We want to find the share of Zr replaced by Hf at which ZrN (rock salt) has a bulk modulus of 239.09 GPa, with a tolerance of 0.80 GPa. To do this, we run PET-OMat-S calculations in UPET at several settings. The available settings are 0, 25, 50, 75 and 100 %. Any answer therefore has to be one of these values.

At 75 %, the starting point, the calculation yields 251.70 GPa. That is higher than we want. One run alone does not show which way the setting should change, so a second run follows at 100 %, giving 254.54 GPa. Since the result moved further from the target, we switch to the other side and run at 50 %, which yields 246.91 GPa. Since the last step helped but did not reach the target, we take 25 %, further along, and get 243.45 GPa. The last step went the right way, but not far enough, so we go further, to 0 %. This gives 238.79 GPa. This meets the target within the tolerance, and the search stops here. All together, five runs were made. If we interpolate between the runs, the setting for exactly 239.09 GPa comes out at about 1.6 %.

For reference, all of these runs are collected in the following table, in the order they were carried out.

```
share replaced (%)  bulk modulus (GPa)
75                              251.70
100                             254.54
50                              246.91
25                              243.45
0                               238.79
```